Among 11 films with (100) faces, we seek one whose electron affinity is 2.1 eV, to within 0.2 eV. Each candidate is calculated in turn with MS2, using VASP. It should be mentioned that the crystal structures had been relaxed with r2SCAN before these values were calculated. We begin from the values of band gap found in earlier calculations, which are given for each candidate in the table.

| candidate | crystal structure | film | band gap (eV) |
|---|---|---|---|
| MgSb2O6(100) | P4_2/mnm | 4.7 Å | 2.2 |
| SiO2(100) | P4_12_12 | 7.6 Å | 6.1 |
| Al2O3(100) | C2/m | 11.6 Å | 4.9 |
| MnSeO3(100) | Pnma | 12.0 Å | 1.7 |
| Zn2CdSeS2(100) | I-4m2 | 9.9 Å | 2.1 |
| HfSnO4(100) | Cmmm | 10.2 Å | 1.4 |
| ZrO2(100) | P4_2/mnm | 9.7 Å | 4.2 |
| YSc4N5(100) | I4/m | 14.4 Å | 0.6 |
| HfSi4C5(100) | I-4 | 10.6 Å | 0.2 |
| PbO2(100) | rutile | 12.5 Å | 0.3 |
| BiPO4(100) | Cmcm | 10.5 Å | 3.4 |

For films with (100) faces, earlier results indicate that the electron affinity is mostly smaller where the band gap is larger. The choice of candidate is guided accordingly. The first candidate is BiPO4(100). Its electron affinity comes out as 4.1 eV. The result exceeds the target. We therefore turn to SiO2(100), whose band gap is larger at 6.1 eV, and obtain 2.0 eV. The value is within the tolerance of the target, and this crystal is the one sought.